At which biaxial strain in the (100) plane does the minimum direct gap of MgZnO2 (Pmma) reach 2.41 eV, within 0.01 eV? We answer this with LDA calculations in GPAW 26.7.0. All structures had been relaxed beforehand with PBE+D3(BJ). The choice of settings is limited to -2, -1, 0, +1 and +2 %.

At 0 %, the first calculation yields 2.33 eV.

Since the value is too low and the direction is unknown, we try +2 %. This gives 2.25 eV.

The linear estimate from the last two runs is about −2.0 %. We use the closest setting, −2 %, and get 2.41 eV.

The value is close enough to the target, so the search ends after three runs.